The aim is to find, among 13 crystals of space group C2/m, a crystal whose formation energy is -0.8014 eV/atom within 0.0900 eV/atom. Each candidate is calculated in turn with r2SCAN in VASP.

We list the mean nearest-neighbour distance of the candidates in the table below. The values are taken from earlier calculations.

| candidate | mean nearest-neighbour distance (Å) |
|---|---|
| HfW2Si6 | 2.6172 |
| Sc2Al2GaN5 | 2.0825 |
| WMo2N3 | 2.1685 |
| Nb2Se5 | 2.4144 |
| Sc2InN3 | 2.2516 |
| Cd3SnTe2Se2 | 2.8925 |
| TaNb4As5 | 2.6224 |
| Nb2VN3 | 2.1231 |
| Sb4PIO4 | 2.2776 |
| Hg2Pb3Se5 | 2.9270 |
| MgZnSiO4 | 1.7698 |
| ZrHfCo4Si4 | 2.3474 |
| TiO2 | 1.8563 |

Earlier results for crystals of space group C2/m show that those with a larger mean nearest-neighbour distance mostly have a higher formation energy. This guides the choice among the candidates.

1. The search starts with TaNb4As5, which gives -0.3755 eV/atom.
2. Since the value is too high, Nb2Se5 is taken next for its smaller mean nearest-neighbour distance of 2.4144 Å. The result is -0.5544 eV/atom.
3. From a straight line through the last two results, the target lies at a mean nearest-neighbour distance of about 2.1272 Å. The next candidate is Nb2VN3, with 2.1231 Å. Its result is -1.1537 eV/atom.
4. Drawing a straight line through the last two results gives a mean nearest-neighbour distance near 2.2943 Å. Sb4PIO4, with a mean nearest-neighbour distance of 2.2776 Å, is the nearest candidate left and yields -0.8564 eV/atom.

The crystal therefore meets the target. No further candidates were examined.